At which thickness of a film with (10-10) faces does the ionisation energy of GaP (wurtzite) hit 5.627 eV, within 0.006 eV? We find out by running HSE06@PBE calculations in GPAW. All structures used here come from an earlier relaxation with r2SCAN. We can run the calculations at 6.6, 10, 13.3 and 16.6 Å and at no other settings.

First up is 16.6 Å, giving 5.614 eV. Run one was already at the end of the range, and the value was too low. That leaves one direction to go, so the next run used 13.3 Å. Result: 5.630 eV. Close enough to the target of 5.627 eV, so we are done after two runs.